Screening crystals of space group Ama2 for a specified formation energy

The search covers 8 crystals of space group Ama2, of which one with a formation energy of -1.48 eV/atom, to within 0.06 eV/atom, is required. Each candidate is calculated individually with PBE in CP2K.

The volume per atom of each candidate is known from earlier calculations and is listed below.

| candidate | volume per atom (Å³) |
|---|---|
| TaW3 | 16.7 |
| Sr2SnS4 | 28.3 |
| Ca2SnS4 | 25.5 |
| Ta2NbSb | 18.6 |
| WMo | 16.2 |
| Ba2SnS4 | 32.1 |
| TaNb2Sb | 18.7 |
| In2CdTe2Se2 | 34.2 |

Previous results for crystals of space group Ama2 indicate that the formation energy is mostly lower where the volume per atom is larger. This relation informs the selection. For Ca2SnS4, the first candidate, the calculation yields -1.33 eV/atom. Since the value exceeds the target, the next candidate should have a larger volume per atom. The choice falls on Sr2SnS4 (28.3 Å³), which gives -1.40 eV/atom. A linear estimate from the last two results suggests a volume per atom of roughly 31.5 Å³. Among the candidates left, Ba2SnS4 (32.1 Å³) is nearest, and its calculation yields -1.45 eV/atom. With this value, the crystal meets the target of -1.48 eV/atom and the search is complete after three runs.